The question here is which biaxial strain in the (001) plane brings the mean nearest-neighbour distance of HfTiSi2O8 (I-4m2) to 1.695 Å within 0.002 Å. It is answered with PBE calculations in VASP. At settings other than -2.4, -1.2, 0, +1.2 and +2.4 %, no runs could be done.

The first run, at 0 %, gives 1.710 Å. Up to this point the value was too high. It is known that stretching a crystal usually moves its atoms apart, so the search moved to -1.2 % and obtained 1.702 Å. A straight line through the last two runs reaches the target at about -2.2 %. The nearest available setting is -2.4 %, which gives 1.694 Å. This is within the tolerance, so the search ended after three runs.